# Which of the crystals that contain silicon has the wanted bulk modulus

Among 9 crystals that contain silicon, the aim is one with a bulk modulus of 205.8 GPa, within 7.0 GPa. Candidates are calculated one after another with PET-OMAD-S in UPET.

Below is the formation energy of each candidate, taken from earlier calculations.

```
candidate     structure  formation energy (eV/atom)
Si14GeSn          P-42m                      0.0363
Cd4Si2GeSnN8         P1                     -0.3166
ZnSiN2             P3m1                     -0.6225
Si4Ge5Sn2C           Cm                      0.1583
SiSnPb2            P3m1                      0.3299
Zn2SiSnBi4          I-4                      0.1751
ZnSiBiAs            R3m                      0.0571
PdPtSi             Amm2                     -0.7238
W3Si4Ge2           Fmm2                     -0.2861
```

In earlier results for crystals that contain silicon, the bulk modulus was mostly lower where the formation energy was higher. I took this as the guide for the search. The first candidate is Cd4Si2GeSnN8, with a bulk modulus of 155.5 GPa. Too low. I moved to a lower formation energy with ZnSiN2 (-0.6225 eV/atom), which gives 182.4 GPa. The value is too low, so a lower formation energy is needed. PdPtSi, at -0.7238 eV/atom, gives 209.6 GPa. This is the crystal in question. The search is finished after three runs.